Finding the biaxial strain in the (10-10) plane that gives Ti (hcp) a chosen volume per atom

For Ti (hcp), we look for the biaxial strain in the (10-10) plane at which the volume per atom equals 16.486 Å³ within 0.040 Å³. Each run uses AM05 in VASP. The calculations cover only the settings -2.4, -1.2, 0, +1.2 and +2.4 %.

The first run, at 0 %, gives 16.669 Å³.
So far the value is too high. Given that stretching a crystal usually gives it more volume, the search turns to −2.4 %, where the calculation yields 16.284 Å³.
A straight line through the two latest runs meets the target near −1.1 %. The closest setting on offer is −1.2 %. It returns 16.461 Å³.
With this value inside the tolerance, the search stops. It takes three runs in all.